This search goes through 12 crystals of two elements until one reaches a product of resistivity and mean free path of 9.748 ×10⁻¹⁶ Ω m² within 0.300 ×10⁻¹⁶ Ω m². Calculations use PBEsol in VASP, one candidate at a time. The table lists the volume per atom of each candidate, taken from earlier calculations.

| candidate | structure | volume per atom (Å³) |
|---|---|---|
| Ag2Bi | R-3m | 21.5 |
| AlRh | NiAs type | 13.8 |
| Li3Si | Cu3Au type | 14.9 |
| TaNi3 | I4/mmm | 11.9 |
| CoPd | WC type | 12.8 |
| Cu2Pt | I4/mmm | 12.6 |
| TiAl2 | Cmcm | 15.8 |
| Ni2Au | Immm | 12.6 |
| InBi | P4/nmm | 29.3 |
| MgSb2 | I4/mcm | 24.7 |
| RhRu | P-3m1 | 13.4 |
| Zn3In2 | R-3m | 20.0 |

In earlier results for crystals of two elements, the product of resistivity and mean free path is mostly larger where the volume per atom is larger. The search relies on this within these crystals.

The first candidate is MgSb2, with a product of resistivity and mean free path of 13.199 ×10⁻¹⁶ Ω m². Too high. The next candidate, Ag2Bi, has a smaller volume per atom of 21.5 Å³ and gives 11.467 ×10⁻¹⁶ Ω m². A straight line through the two latest results suggests a volume per atom of about 18.3 Å³. The next run is for Zn3In2, at 20.0 Å³, and gives 9.856 ×10⁻¹⁶ Ω m². This crystal matches the target of 9.748 ×10⁻¹⁶ Ω m², and the search ends after three runs.